Using PBEsol in VASP 6.6.1, I searched for the strain along [010] under uniaxial stress at which Al3GaIn2P6 (Cm) has a volume per atom of 22.139 Å³, with a tolerance of 0.020 Å³. For this part of the report, the only settings that could be modelled were -2, -1, 0, +1 and +2 %.

A first run was made at 0 %, and the result is 21.947 Å³. It is known that stretching a crystal usually gives it more volume. As the result up to this point was too low, this pointed towards +1 %, which gave 22.048 Å³. A linear estimate based on the last two runs gives about +1.9 %. The nearest available setting is +2 %, and there the result is 22.145 Å³. This lies close enough to the target of 22.139 Å³, and the search was therefore stopped after three runs.

All the calculations mentioned so far are collected in the table below, in chronological order.

```
strain (%)  volume per atom (Å³)
0                         21.947
1                         22.048
2                         22.145
```